Which of 17 crystals that contain boron has a Young's modulus of 482.7 GPa, within 20.0 GPa? We calculated the Young's modulus for one candidate at a time with LDA in GPAW 26.7.0. For each candidate, the formation energy from earlier calculations is as follows:

```json
[
  {"candidate": "Al2BAs2P", "structure": "I-4m2", "formation energy (eV/atom)": -0.206},
  {"candidate": "GaBP2", "structure": "P-4m2", "formation energy (eV/atom)": -0.187},
  {"candidate": "GaB2SbAs2", "structure": "I-4m2", "formation energy (eV/atom)": 0.144},
  {"candidate": "B2PN", "structure": "P3m1", "formation energy (eV/atom)": -0.419},
  {"candidate": "BN", "structure": "wurtzite", "formation energy (eV/atom)": -1.554},
  {"candidate": "GaCu2BSe4", "structure": "I-4", "formation energy (eV/atom)": -0.289},
  {"candidate": "Ti2AlB6", "structure": "R-3m", "formation energy (eV/atom)": -0.756},
  {"candidate": "GaB2SbAs2", "structure": "P3m1", "formation energy (eV/atom)": 0.165},
  {"candidate": "AlB3P4", "structure": "P-43m", "formation energy (eV/atom)": -0.228},
  {"candidate": "BP", "structure": "zinc blende", "formation energy (eV/atom)": -0.451},
  {"candidate": "ScB2C2", "structure": "P4/mbm", "formation energy (eV/atom)": -0.452},
  {"candidate": "YB2", "structure": "P6/mmm", "formation energy (eV/atom)": -0.645},
  {"candidate": "B2PN", "structure": "R3m", "formation energy (eV/atom)": -0.434},
  {"candidate": "ScB2", "structure": "P6/mmm", "formation energy (eV/atom)": -0.922},
  {"candidate": "BP", "structure": "wurtzite", "formation energy (eV/atom)": -0.441},
  {"candidate": "BP", "structure": "P6_3/mmc", "formation energy (eV/atom)": 0.025},
  {"candidate": "Sc6InSnB2", "structure": "Fm-3m", "formation energy (eV/atom)": -0.546}
]
```

Earlier results for crystals that contain boron suggest that the Young's modulus is mostly lower where the formation energy is higher, and the search uses this as a guide.

The search starts with BP (wurtzite), giving 384.8 GPa.

The result is below the target, so we moved to YB2, whose formation energy is lower at -0.645 eV/atom. It gives 384.6 GPa.

YB2 does not follow the rule of thumb: its result lies further from the target, so the formation energy alone is not enough. We continued. Since the value falls short, we chose ScB2, with a lower formation energy of -0.922 eV/atom, and obtained 477.7 GPa.

This crystal matches the target of 482.7 GPa, and the search stops.